Identification of a crystal with a given minimum direct gap among crystals of four elements

Among 12 crystals of four elements, one is sought whose minimum direct gap equals 2.53 eV to within 0.10 eV. Candidates are calculated in turn with PBEsol, using GPAW 26.7.0. Earlier calculations provide the volume per atom for every candidate. These values are given in the following table.

| candidate | structure | volume per atom (Å³) |
|---|---|---|
| NbAlPb2O6 | Fm-3m | 11.968 |
| MgPb2Se2S | Immm | 25.008 |
| LiInAsCl | R3m | 25.836 |
| ZrSnPb2O6 | I4mm | 13.961 |
| NaZr2BiO6 | R3 | 13.442 |
| Sr2NbSbO6 | Amm2 | 14.738 |
| Ag5PS4Cl2 | Amm2 | 20.556 |
| NaMgHCl2 | P2/m | 17.901 |
| Ca3SbPO8 | R3m | 12.944 |
| Cu4SiCS6 | C2 | 17.387 |
| Ca2HfSnO6 | Fm-3m | 13.256 |
| Rb2TeI3Cl3 | R3m | 37.728 |

For crystals of four elements, previous results indicate that the minimum direct gap is mostly smaller where the volume per atom is larger. The choice of the next candidate is based on this trend.

For Rb2TeI3Cl3, the first candidate, the calculation yields 1.97 eV.

Being too low, this result points to a crystal with a smaller volume per atom. The choice falls on LiInAsCl (25.836 Å³), which yields 0.90 eV.

The result for LiInAsCl moved away from the target, contrary to the rule of thumb. The volume per atom is therefore not the only factor, and the search continues. A smaller volume per atom is called for, as the last value was too low. For ZrSnPb2O6, with a volume per atom of 13.961 Å³, the calculation gives 2.57 eV.

With 2.57 eV, ZrSnPb2O6 reaches the target after three runs.